### Selecting among crystals of space group P6_3/mmc by shear modulus

We look for a crystal with a shear modulus of 69 GPa, within 1 GPa, among 9 crystals of space group P6_3/mmc. Candidates are calculated one at a time with rev-vdW-DF2, using CP2K.

For each candidate, the mean nearest-neighbour distance has been calculated before. These values are collected in the table below.

```
candidate  mean nearest-neighbour distance (Å)
RuS2                                     2.383
InS                                      2.557
WO2                                      2.039
InTe                                     2.853
NbP                                      2.447
MoTe2                                    2.755
InSe                                     2.688
WMo3S8                                   2.410
MoS2                                     2.417
```

In earlier results for crystals of space group P6_3/mmc, the mean nearest-neighbour distance and the shear modulus mostly move in opposite directions, so that a larger mean nearest-neighbour distance tends to mean a lower shear modulus. The candidates are picked with this in mind.

We start with InS, which gives 16 GPa. Since the value is too low, the next choice is WO2, with a smaller mean nearest-neighbour distance of 2.039 Å. The result is 69 GPa. This crystal meets the requirement, and the search ends here.